This search goes through 10 crystals of two elements until one reaches a longitudinal speed of sound of 6.0 km/s within 0.1 km/s. Calculations use MACE-MPA-0 in MACE 0.3.16, one candidate at a time. Previous calculations provide the mean nearest-neighbour distance of every candidate, as listed below.

```
candidate    structure  mean nearest-neighbour distance (Å)
Pd3Ir       Cu3Au type                               2.7650
NbRh            P4/mmm                               2.8121
CuRu              P3m1                               2.6098
ZrZn2      cubic Laves                               2.7564
BeSe       zinc blende                               2.2598
RuSi         CsCl type                               2.5400
NbAs            I4_1md                               2.6153
Ac3La       Cu3Au type                               3.9405
Co9Cu             Amm2                               2.4778
NiAu3       Cu3Au type                               2.8487
```

Earlier results for crystals of two elements show that those with a larger mean nearest-neighbour distance mostly have a lower longitudinal speed of sound. This guides the choice of the next candidate.

We start with Co9Cu. Its longitudinal speed of sound comes out as 5.8 km/s. Too low. The next candidate, BeSe, has a smaller mean nearest-neighbour distance of 2.2598 Å and gives 6.0 km/s. The search therefore ends here, with this crystal as the one sought.